## Finding the pressure that gives GaAs (zinc blende) a chosen density

Using Quantum ESPRESSO with PBEsol, we search for the pressure giving GaAs (zinc blende) a density of 5.573 g/cm³, within 0.020 g/cm³. The available settings are 0, 2, 4 and 6 GPa, and runs are limited to these.

A first run at 0 GPa returns 5.286 g/cm³.

Next comes 4 GPa, chosen because pressure raises the density and the value so far is too low. This run gives 5.567 g/cm³.

That is close enough to the target of 5.573 g/cm³, and the search stops here.